For BaSrHfTiO6 (Pmmm), which biaxial strain in the (001) plane gives a minimum direct gap of 2.37 eV? Within 0.01 eV is close enough. Calculations with PBE in VASP 6.6.1 will tell. Bear in mind that the runs are limited to -0.5, 0, +0.5 and +1 %.

At 0 %, the starting point, the value is 2.41 eV. That is too high. A second point is needed to see the trend. At +1 % the value is 2.32 eV. From the last two runs, a linear estimate gives roughly +0.44 %. The closest setting we can use is +0.5 %. There the value is 2.37 eV. This meets the target of 2.37 eV. We stop here.